We look for a crystal among 17 crystals that contain silicon whose minimum direct gap is 5.0 eV, to within 0.2 eV. Each candidate is calculated in turn with PBEsol, using GPAW 26.7.0. The table below gives the mean nearest-neighbour distance of the candidates, as obtained in earlier calculations.

| candidate | structure | mean nearest-neighbour distance (Å) |
|---|---|---|
| Si2CO6 | C222 | 1.486 |
| ZrHfTiSiSe8 | I-4 | 2.448 |
| Ti2SiO6 | C2 | 1.712 |
| Si7Ge9 | Pm | 2.390 |
| Si3C5 | P-43m | 1.735 |
| SiSe2 | I-42d | 2.295 |
| Si5GeC6 | P31m | 1.895 |
| SiSnC2 | P6_3mc | 1.951 |
| SiSeS | P1 | 2.196 |
| SiGe3 | P-6m2 | 2.418 |
| HfSi2CO8 | P3 | 1.550 |
| SrGaSiH | P3m1 | 2.123 |
| Sc2Si2O7 | Fd-3m | 1.849 |
| Si6GeC5 | R3 | 1.941 |
| Ca2Si | Pnma | 3.003 |
| Si3Ge5 | Pmm2 | 2.411 |
| Si3N4 | Fd-3m | 1.811 |

The choice of candidates is guided by earlier results for crystals that contain silicon, in which a larger mean nearest-neighbour distance mostly came with a smaller minimum direct gap. We start with SrGaSiH, which gives 1.1 eV. This is too low, so a crystal with a smaller mean nearest-neighbour distance is next: HfSi2CO8, whose mean nearest-neighbour distance is 1.550 Å. It gives 4.9 eV. Since this is within the tolerance of the target, no further crystals need to be examined.